Matching a wanted Young's modulus among crystals of space group R-3m

The question is which of 10 crystals of space group R-3m has a Young's modulus of 316 GPa, within 7 GPa. The Young's modulus is calculated with PET-OMat-S in UPET, for one candidate at a time. Earlier calculations give the mean nearest-neighbour distance for every candidate. They are listed below.

| candidate | mean nearest-neighbour distance (Å) |
|---|---|
| V7Fe6 | 2.38 |
| Ge3SnTe4 | 3.03 |
| In2CN | 2.37 |
| NiAg | 2.71 |
| ZrVN2 | 2.17 |
| Hg2SeS | 2.83 |
| SrZrN2 | 2.38 |
| Ni3Pb2 | 2.63 |
| In2AsP | 2.80 |
| ZrNiSi4 | 2.40 |

For crystals of space group R-3m, a larger mean nearest-neighbour distance mostly goes with a lower Young's modulus. The search uses this as a guide. The first calculation is for In2AsP. Its Young's modulus is 72 GPa. This lies below the target. A crystal with a smaller mean nearest-neighbour distance is tried next: ZrVN2, at 2.17 Å. The result is 315 GPa. This crystal is the one sought. The search took two runs.